**Selecting from crystals that contain cobalt by mean nearest-neighbour distance**

We calculate the mean nearest-neighbour distance of 12 crystals that contain cobalt one after another, with EAM in LAMMPS, until one lands within 0.01 Å of 2.63 Å.

The mean atomic mass of every candidate is already known:

```
candidate	mean atomic mass (u)
CoNi6Cu (P4/mmm)	59.33
Fe2Co3Ni (P3m1)	57.86
CoCu2Ag3 (P4mm)	84.94
Co5Ni4Ag (P3m1)	63.73
Co2Ni2Cu (R-3m)	59.76
Co3Ni4Pd8Pt (R3m)	91.13
FeCo2 (Cmcm)	57.90
FeCoPd2 (I-4m2)	81.90
Fe4Co5Pd (Cmmm)	62.45
AlCoAg (half-Heusler)	64.59
CoNiPd4 (P4/nmm)	90.55
FeCo3Ni3Pd (P4mm)	64.39
```

Earlier results for crystals that contain cobalt show a trend: the mean atomic masses and mean nearest-neighbour distances mostly rise together. This trend steers the choice of the next candidate.

1. We start with Co5Ni4Ag. Its mean nearest-neighbour distance comes out as 2.50 Å.
2. The result stays under the target. The next candidate, CoNiPd4, has a higher mean atomic mass (90.55 u) and gives 2.63 Å.

This crystal meets the target of 2.63 Å. The search ends after two runs.